We search 13 crystals that contain molybdenum for a shear modulus of 73 GPa, allowing 7 GPa. One candidate at a time is calculated with PET-OMat-S in UPET.

The volume per atom of every candidate is already known from earlier calculations. The table lists these values.

\begin{tabular}{lr}
\hline
candidate & volume per atom (Å³) \\
\hline
HfTi2MoO8 (P2) & 12.755 \\
Hf3TiMo8 (P-4m2) & 17.785 \\
NaCrMoS4 (P2/m) & 20.257 \\
FeMoBiP (Pm) & 17.031 \\
W3Mo5N8 (P-3m1) & 10.176 \\
W4Mo3 (Fmmm) & 16.012 \\
Nb3W4Mo (Cmm2) & 16.862 \\
ZrIrMo2Si4 (Pm) & 14.997 \\
Al4Ir2Ru2Mo (P3m1) & 17.103 \\
VMoC (I-4m2) & 11.970 \\
TiV2MoN4 (P3m1) & 9.273 \\
CrWMo2N4 (P3m1) & 9.684 \\
ZrHf2MoN4 (P2/m) & 11.414 \\
\hline
\end{tabular}

Guide for the search: in earlier results for crystals that contain molybdenum, a larger volume per atom mostly came with a lower shear modulus. We start with FeMoBiP and obtain 38 GPa. Below the target: the next choice is ZrIrMo2Si4, with a smaller volume per atom of 14.997 Å³, giving 73 GPa. That meets the tolerance. The search ends here after two runs.